The question addressed by these PBEsol calculations in Quantum ESPRESSO is at which strain along [110] under uniaxial stress the density of WMoN (I4_1md) equals 13.643 g/cm³, within a tolerance of 0.009 g/cm³. Only the settings -2, -1, 0, +1 and +2 % were available for the runs.

A first calculation at -1 % returns 13.785 g/cm³. At this point the result is too high. It is known that stretching a crystal usually lowers its density. This points the search toward +1 %, where the value is 13.692 g/cm³. A linear estimate from the last two results places the target near +2.1 %, so the next run is at +2 %, the closest available setting. It yields 13.641 g/cm³. The result lies within the tolerance, and the search is complete after three runs.